## Searching crystals that contain arsenic for a target volume per atom

The question here is which of the 15 crystals that contain arsenic comes to a volume per atom of 18.7 Å³, to within 0.5 Å³. Calculations are done one candidate at a time, with PBEsol in GPAW. Each candidate's mean atomic mass, known in advance, is as follows.

```
candidate,mean atomic mass (u)
AlGa3Sb2As2 (Amm2),78.7
B3SbAs2 (I-4m2),50.7
Al5AsP4 (Imm2),33.4
Al2BSbAs2 (I-4m2),56.1
Ni2AsI (R3m),79.8
ZnGeAsP (I2_12_12_1),61.0
Cd6BiAs3 (R-3m),110.8
AlGaIn4Sb2As4 (P3m1),91.6
V3Si4As2 (C222),46.1
Zn3Al3Sb2AsSe3 (Cm),69.4
In3AsN2 (Imm2),74.6
Li4Fe4BiAs3 (P4mm),57.1
CdGeAs4P2 (P-6m2),68.3
CoAsS (P2_13),55.3
Li7VAs4 (C2/c),33.3
```

Earlier work on crystals that contain arsenic suggests that their mean atomic masses and volumes per atom mostly rise together, a higher mean atomic mass going with a larger volume per atom. That guided the selection here.

1. The first candidate is V3Si4As2, with a volume per atom of 13.2 Å³.
2. As the result falls short of the target, the next candidate has a higher mean atomic mass. CdGeAs4P2 (68.3 u) yields 18.7 Å³.

The result lies within the tolerance, which makes this the crystal being looked for.